Which of 12 crystals that contain selenium has an effective hole mass of 0.76 mₑ, within 0.02 mₑ? The effective hole mass is calculated for one candidate at a time with LDA in GPAW 26.7.0 with local orbitals. The crystal structures had been relaxed beforehand with r2SCAN+rVV10. From earlier calculations, the band gap values are as follows.

```
candidate    structure  band gap (eV)
GeSe              Pnma          0.779
Ge4Te2SeS           Pm          0.314
Sn4Se3S             Pm          0.621
Ge4Te3Se            Pm          0.331
Ge2Bi2Se5        P-3m1          0.370
Ge3SnTeSe3          Pm          0.517
SnPbSeS           Amm2          0.482
Ge2Sn2Te3Se         Pm          0.321
Sn4Te2SeS           Pm          0.310
GeSn3Se4        Cmc2_1          0.665
Ge4TeSe2S           Pm          0.739
Ge2TeSe         Pmc2_1          0.549
```

The choice follows a trend seen in earlier results for crystals that contain selenium: where the band gap is larger, the effective hole mass is mostly larger. Starting with Ge4Te3Se gives an effective hole mass of 0.17 mₑ. Since the value is below the target, a candidate with a larger band gap follows: Sn4Se3S, at 0.621 eV. Result: 0.36 mₑ. Too low. The next choice is GeSe, whose band gap is larger at 0.779 eV. It yields 1.32 mₑ. A linear estimate from the last two results gives a band gap of about 0.687 eV. The closest remaining candidate is GeSn3Se4 (0.665 eV), which yields 0.36 mₑ. A straight line through the last two results puts the target at a band gap of about 0.713 eV. Of the remaining candidates, Ge4TeSe2S comes nearest, with 0.739 eV. It gives 0.75 mₑ. This crystal meets the criterion, so no further candidates are checked.